The uniaxial stress of ZrTi2TaSi4 (Cmmm) should come to -0.74 GPa, within 0.10 GPa. I search over the strain along [100] under uniaxial stress, with PET-OMAD-S in UPET. Runs are possible at -1, -0.5, +0.5 and +1 % only.

First run, at +1 %: 1.25 GPa. I need to correct a value that is too high. Given that more stretching needs more tensile stress, the setting to try is -0.5 %. It yields -0.68 GPa. That meets the target of -0.74 GPa, and I end the search.